The search covers 12 crystals that contain cadmium for a minimum direct gap of 1.436 eV, within 0.100 eV. Each candidate is run separately with LDA in Elk 10.4.9. Relaxation of the structures was done earlier with PBE+D3(BJ), not with the method used here. Known mean atomic mass of the candidates:

```
candidate          mean atomic mass (u)
CdHgCl4 (C2/m)                    75.80
CdH2O2 (P-3m1)                    29.28
ZnCd2I6 (P-3m1)                  116.84
ZnCd2Cl6 (P-3m1)                  55.88
CdSe (P3_221)                     95.69
CdCl2 (R-3m)                      61.10
CdHgI4 (P-4m2)                   136.77
ZnCdI2Br2 (Pmm2)                  98.57
CdS (wurtzite)                    72.23
CdS (zinc blende)                 72.23
CdCl2 (P4_2/nmc)                  61.10
CaCdCl4 (P2/m)                    49.05
```

Earlier results for crystals that contain cadmium show that a higher mean atomic mass mostly goes with a smaller minimum direct gap, which guides the choice.

The first candidate, CdCl2 (R-3m), gives 3.294 eV.

To come down, the next choice is ZnCd2I6, whose mean atomic mass of 116.84 u is higher. It gives 1.771 eV.

The linear estimate from the last two results is a mean atomic mass of about 129.10 u. The closest remaining candidate is CdHgI4, at 136.77 u: 1.240 eV.

Outcome: none. By the search rule and the results so far, the mean atomic mass should lie between 116.84 u and 136.77 u. No remaining candidate has a mean atomic mass in that interval. The nearest value came from CdHgI4 (1.240 eV).